Picking one of the crystals of space group P4/mmm that contain copper by its density

Out of 9 crystals of space group P4/mmm that contain copper, which has a density of 8.25 g/cm³, within 0.20 g/cm³? I computed candidates one after another with PBE in the unnamed code.

Known mean atomic mass of each candidate:

| candidate | mean atomic mass (u) |
|---|---|
| CuS3 | 40 |
| Mg3TiCu4 | 47 |
| Cu3Re | 94 |
| GaCuSe2 | 73 |
| CuSb | 93 |
| MnInCu | 78 |
| Cu5Mo | 69 |
| CuSi3B | 32 |
| NaCuH4 | 15 |

Among crystals of space group P4/mmm that contain copper, those with a higher mean atomic mass have mostly had a higher density in earlier results. That guides which candidate to try.

Starting with GaCuSe2: 6.45 g/cm³.

As the value fell short of the target, CuSb, whose mean atomic mass is higher at 93 u, was calculated next and gave 7.90 g/cm³.

Fell short. Next, Cu3Re, whose mean atomic mass is higher at 94 u, gives 12.26 g/cm³.

Short answer: no hit. If the results so far and the search rule hold, the wanted crystal should have its mean atomic mass between 93 u and 94 u, and the untried candidates all lie outside that range. Closest result: CuSb with 7.90 g/cm³.